The strain along [001] under uniaxial stress at which MnFe2Ni7Pt2 (Pmmm) reaches a target volume per atom

This section looks at the volume per atom of MnFe2Ni7Pt2 (Pmmm). We look for the strain along [001] under uniaxial stress where it equals 12.097 Å³, within 0.005 Å³. All runs use PBE in VASP. Only the following settings are possible for the runs: -1, 0, +1 and +2 %.

We start at 0 %. The result is 12.127 Å³.

The value so far is too high. We know that stretching a crystal usually gives it more volume. So the next run used -1 %. It gave 12.097 Å³.

This result is within the tolerance. The search took two runs in total.